I search for the pressure that brings the change in volume per atom of AlInSbP (Pmm2) to -2.728 % ± 0.100 %, calculating with PBEsol in GPAW. I can run calculations only at the following settings: 0.5, 1, 1.5 and 2 GPa.

At 1 GPa, the result is -1.433 %. This is too high. A single run does not tell me the direction, so I add a run at 1.5 GPa and get -2.108 %.

Drawing a straight line through the last two results puts the target near 1.96 GPa. At 2 GPa, the nearest setting, I obtain -2.759 %. This result lies within the tolerance of the target, and I stop after three runs.